Task: find the biaxial strain in the (10-10) plane at which PtPb (NiAs type) has a volume per atom of 23.04 Å³, give or take 0.02 Å³. Each run uses PBE in VASP. Calculations can be run at -1, -0.5, 0, +0.5 and +1 %, and at no other setting.

Run one, at +1 %, returns 23.21 Å³. The result so far is too high. Physics gives a guide here: stretching a crystal usually gives it more volume. Following it, we choose +0.5 % and obtain 23.12 Å³. From the last two runs, a linear estimate gives roughly +0.06 %. The closest setting we can use is 0 %. There the value is 23.03 Å³. This is within the tolerance, so the search ends.

The following table gathers the runs just described. The order is that in which they were made.

```
strain (%)	volume per atom (Å³)
1	23.21
0.5	23.12
0	23.03
```